**Progress on matching a set shear modulus among crystals that contain indium**

The question for this part of the work was which of 10 crystals that contain indium reaches a shear modulus of 24 GPa, within 2 GPa. We answered it with MACE-MPA-0 calculations in MACE, one candidate after another. The mean nearest-neighbour distance of each candidate is known from earlier calculations and is listed in the table below.

\begin{tabular}{lrr}
\hline
candidate & structure & mean nearest-neighbour distance (Å) \\
\hline
GaIn5Sb3As3 & Cm & 2.704 \\
AlIn2P3 & P3m1 & 2.478 \\
In6As3P2N & P3m1 & 2.515 \\
In3BiO6 & R3 & 2.185 \\
Na5In3O4 & Cmmm & 2.268 \\
ZrIn3N4 & Pm-3m & 2.360 \\
In5Cu6Ag & P3m1 & 2.661 \\
SrInSn & P6\_3/mmc & 3.082 \\
YSc2InN4 & Pmmm & 2.311 \\
In2CuGeO6 & P-6m2 & 1.972 \\
\hline
\end{tabular}

Within crystals that contain indium, earlier results show the mean nearest-neighbour distance and the shear modulus moving in opposite directions for the most part, with a larger mean nearest-neighbour distance mostly meaning a lower shear modulus, and this informed the order of the search.

We began with In3BiO6 and obtained a shear modulus of 50 GPa.

That was higher than wanted, so the search continued with AlIn2P3, which has a larger mean nearest-neighbour distance at 2.478 Å. Its result was 33 GPa.

A linear estimate from the latest two points places the target at a mean nearest-neighbour distance of about 2.633 Å, and In5Cu6Ag, whose mean nearest-neighbour distance of 2.661 Å is closest among those left, gave 5 GPa.

The last two results, joined by a straight line, suggest a mean nearest-neighbour distance of about 2.537 Å. The nearest remaining candidate is In6As3P2N (2.515 Å), for which we found 22 GPa.

This is the crystal that was sought, so the search ended here after four runs.